### Selecting from crystals of space group I-4 that contain nitrogen by shear modulus

Which of 11 crystals of space group I-4 that contain nitrogen has a shear modulus of 78 GPa, within 2 GPa? We answer this one candidate at a time. Each calculation uses PET-OMat-S in UPET. Each candidate's formation energy was calculated before. The values are listed here.

```
candidate  formation energy (eV/atom)
ZrSi4GeN8                     -0.8864
Zr5HfN8                       -1.4829
HfSi4GeN8                     -0.9109
ZnBeGe2N4                     -0.4308
ScAl2GaN4                     -1.2084
HfSi5N8                       -1.0468
Si4GePbN8                     -0.4793
Sc2AlGaN4                     -1.2596
Al2GaBN4                      -0.9987
TiSi4GeN8                     -0.9034
Mg2SiSnN4                     -0.7755
```

The choice rests on earlier results for crystals of space group I-4 that contain nitrogen. There, a higher formation energy mostly comes with a higher shear modulus.

HfSi4GeN8 is calculated first. Its shear modulus is 88 GPa. The result lies above the target. So we move to a lower formation energy. Al2GaBN4, with -0.9987 eV/atom, gives 146 GPa. Al2GaBN4 did not behave as expected. Its value moved away from the target. The formation energy alone does not decide the result. We continue. With the value above the target, we turned to Sc2AlGaN4, whose formation energy is lower at -1.2596 eV/atom, giving 62 GPa. A straight line through the last two results puts the target at a formation energy of about -1.2099 eV/atom. Among those left, ScAl2GaN4 comes nearest, at -1.2084 eV/atom. It gives 79 GPa. That is the crystal we wanted. The search took four runs.